Using PBE0@PBE in GPAW, I calculate the minimum direct gap of 11 crystals of space group Cm one by one until one comes to 3.12 eV, within 0.08 eV. Before these calculations, I relaxed the crystal structures with a different method, PBE.

The following table gives the known mean atomic mass of every candidate.

<table>
<tr><th>candidate</th><th>mean atomic mass (u)</th></tr>
<tr><td>Tl3AsSe2S</td><td>125.44</td></tr>
<tr><td>Al2GaP3</td><td>36.10</td></tr>
<tr><td>Si3Ge2C5</td><td>28.96</td></tr>
<tr><td>MgZn2O3</td><td>33.84</td></tr>
<tr><td>Al3InN4</td><td>31.47</td></tr>
<tr><td>Si7Ge3</td><td>41.45</td></tr>
<tr><td>CaZn5O6</td><td>38.58</td></tr>
<tr><td>Ga2Cd3SnO8</td><td>51.67</td></tr>
<tr><td>Si13Ge3</td><td>36.44</td></tr>
<tr><td>Al5GaInAs7</td><td>60.28</td></tr>
<tr><td>In2GeSnO7</td><td>48.45</td></tr>
</table>

For crystals of space group Cm, a higher mean atomic mass has mostly gone with a smaller minimum direct gap in earlier results, and this guides my choice.

My first calculation is for Al5GaInAs7, which gives 2.40 eV. I need a higher value, so I go to a crystal with a lower mean atomic mass. For Si13Ge3, with 36.44 u, I get 1.79 eV. With Si13Ge3 I am further from the target than before, against the rule of thumb. Mean atomic mass is not all that matters here, and I keep searching. I need a higher value, so I go to a crystal with a lower mean atomic mass. For Si3Ge2C5, with 28.96 u, I get 3.68 eV. The last two results, joined by a straight line, point to a mean atomic mass of about 31.18 u. I pick Al3InN4, the nearest remaining candidate with 31.47 u, which gives 3.97 eV. The rule of thumb fails for Al3InN4, whose result moved away from the target. Clearly mean atomic mass does not decide everything. I continue. Since the value is too high, I move to Al2GaP3, whose mean atomic mass is higher at 36.10 u. The result is 3.14 eV. So this crystal is the one I wanted, and I stop here.